This section searches for the pressure that gives SiGe5 (P3m1) a lattice parameter a of 3.964 Å, within 0.001 Å, using Tersoff in LAMMPS. The available settings are 0, 0.5, 1 and 1.5 GPa. Calculations at any other setting cannot be requested.

A first run at 0 GPa yields 3.973 Å.

So far the result is too high, and pressure usually shortens the lattice parameters. The search therefore moves to 1 GPa, on the side that corrects this, and obtains 3.956 Å.

A linear estimate based on the last two runs points to about 0.53 GPa. At 0.5 GPa, the closest setting available, we obtain 3.964 Å.

The result is within the tolerance, which ends the search.

The table below lists every run described above, in the order in which it was made.

```
pressure (GPa)  a (Å)
0               3.973
1               3.956
0.5             3.964
```